Using biaxial strain in the (010) plane to steer Mg2SiGeN4 (Pc) toward a chosen band gap

The aim is to find the biaxial strain in the (010) plane at which Mg2SiGeN4 (Pc) has a band gap of 3.48 eV, to within 0.01 eV. The runs use PBEsol+D3(BJ) in GPAW. These calculations start from structures that had already been relaxed with PBEsol. Only the settings -0.75, 0, +0.75 and +1.5 % are available, so the search is limited to these values.

At 0 %, the first result is 3.42 eV. This falls short of the target. A second run at +1.5 % shows how the value responds, giving 3.29 eV. A linear estimate based on the last two runs gives -0.69 %. Next is -0.75 %, the closest available setting, with a result of 3.48 eV. The value lies within the tolerance of the target, so no further runs are needed.